A search among crystals of two elements for a chosen density

In this section, 8 crystals of two elements were searched for one with a density of 5.09 g/cm³ to within 0.50 g/cm³. The runs were made one after another with PBE in VASP. The mean atomic mass of each candidate was already known and is listed in the following table.

| candidate | mean atomic mass (u) |
|---|---|
| Al3Pt (P-4m2) | 69.01 |
| Li2S (antifluorite) | 15.31 |
| SiC4 (P4/mmm) | 15.23 |
| LiBe2 (CdI2 type) | 8.32 |
| W2Se (P6/mmm) | 148.88 |
| IrPb2 (cubic Laves) | 202.21 |
| TaH (CsCl type) | 90.98 |
| Be4Se (P-4m2) | 23.00 |

Among crystals of two elements, a higher mean atomic mass had mostly gone with a higher density in earlier results. The choice of candidates followed this trend.

The first candidate was Li2S, whose density came out at 1.65 g/cm³.

Since the result was too low, the search moved to Al3Pt, a crystal with a higher mean atomic mass of 69.01 u. Its value was 6.49 g/cm³.

Too high a value led to Be4Se, whose mean atomic mass of 23.00 u was lower. The calculation gave 1.98 g/cm³.

The search concluded after three runs without identifying the crystal. The interval from 23.00 u to 69.01 u was where its mean atomic mass should have fallen, as judged from the results and the rule that had directed the search. None of the untried candidates had a value in that range. The closest value recorded was 6.49 g/cm³, belonging to Al3Pt.